A screen of point defects in crystals that contain titanium by substitution energy

Out of 14 point defects in crystals that contain titanium, which one has a substitution energy of 0.837 eV (within 0.200 eV)? To find out, we calculated the substitution energy for the candidates one after the other, using r2SCAN+SOC in the unnamed code.

The table below lists the change in volume per atom of each candidate, taken from earlier calculations.

| candidate | crystal structure | defect | change in volume (%) |
|---|---|---|---|
| Ti2InN | P6_3/mmc | B-doped, cell of 32 atoms | 1.7 |
| Ti3WC4 | R-3m | Hf-doped, cell of 32 atoms | 1.5 |
| TiAlCu2 | Heusler | Zr-doped, cell of 32 atoms | 1.5 |
| TiN | rock salt | La-doped, cell of 54 atoms | 3.4 |
| TiTa2Si2 | P4/mbm | Sb-doped, cell of 30 atoms | 2.3 |
| Ti6SiGe2 | P-62m | As-doped, cell of 54 atoms | 0.1 |
| Ti5Ge3N | P6_3/mcm | S-doped, cell of 36 atoms | 2.6 |
| Ti5Si3 | P6_3/mcm | Hf-doped, cell of 48 atoms | 0.9 |
| Ti3In | P6_3/mmc | Cd-doped, cell of 24 atoms | -0.2 |
| TiCoSi | P-62m | Hf-doped, cell of 27 atoms | 1.3 |
| TiS | NiAs type | Sn-doped, cell of 36 atoms | 3.8 |
| Ti2Sn | P6_3/mmc | Bi-doped, cell of 36 atoms | 0.5 |
| TiNbAl2Ru4 | R-3m | Hf-doped, cell of 32 atoms | 0.5 |
| Ti2SbP | P6_3/mmc | Ge-doped, cell of 32 atoms | -1.1 |

Previous results for point defects in crystals that contain titanium suggest that the change in volume per atom and the substitution energy tend to rise together: a larger change in volume per atom mostly means a higher substitution energy. We let this guide our choice. For Ge-doped Ti2SbP, our first candidate, we get a substitution energy of 0.477 eV. The value is below the target, so we picked Cd-doped Ti3In, which has a larger change in volume per atom (-0.2 %). Its result is 0.958 eV. That is close enough, so this is the one.